Finding the right biaxial strain in the (0001) plane for a chosen in-plane stress in GaIn2N3 (P-3m1)

We look for the biaxial strain in the (0001) plane that gives GaIn2N3 (P-3m1) an in-plane stress of -4.06 GPa, within 0.90 GPa. Each run is a PBEsol calculation in VASP. Runs were possible at a fixed set of settings only. These were -2, -1, +1 and +2 %.

At -2 %, the calculation gives -9.26 GPa. The current value is too low. Here the physics helps, since more stretching needs more tensile stress. The next setting is therefore -1 %. It gives -4.44 GPa. That meets the target of -4.06 GPa, so the search is over.